For MgZnO2 (P4/mmm), the biaxial strain in the (001) plane giving a volume per atom of 10.00 Å³ (within 0.03 Å³) is determined by a series of PET-OMat-S+D3(BJ) runs in UPET. No settings other than -3, -1.5, 0, +1.5 and +3 % were considered in the runs.

At +1.5 %, the first run yields 9.83 Å³. The result is too low, and stretching a crystal usually gives it more volume. The next setting is therefore +3 %, for which 10.01 Å³ is obtained.

The target is thus met within the tolerance after two runs. For exactly 10.00 Å³, interpolation between the runs suggests a setting of about +2.92 %.